## Finding the biaxial strain in the (0001) plane that gives GaInO3 (R32) a chosen band gap

The task: find the biaxial strain in the (0001) plane at which GaInO3 (R32) has a band gap of 1.576 eV, within 0.010 eV. We calculate with PBE in VASP. We restrict the search to -2.25, -1.5, -0.75 and 0 %, since these are the only settings at which a run is possible.

A first calculation at -0.75 % gives 1.461 eV.

The result is below the target. To find the direction, we run at -1.5 % as well, and obtain 1.526 eV.

If we draw a straight line through the last two results, it hits the target near -2.08 %. At -2.25 %, the nearest setting, we obtain 1.575 eV.

That value lies close enough to the target, 1.576 eV, and we stop after three runs.